SnS2 (CdI2 type): ionisation energy against number of layers

This section determines, by LDA calculations in VASP 6.6.1, the number of layers that brings the ionisation energy of SnS2 (CdI2 type) to 6.744 eV within 0.009 eV. The geometries were taken from a prior relaxation with PBE+D3(BJ). The set of permitted settings is restricted to 1, 2, 3 and 5 layers.

At 2 layers the calculation yields 6.886 eV. The value exceeds the target, and the direction of the dependence is not yet known. A second run at 5 layers gives 6.743 eV. The tolerance is met, and no further runs are needed. The search took two runs.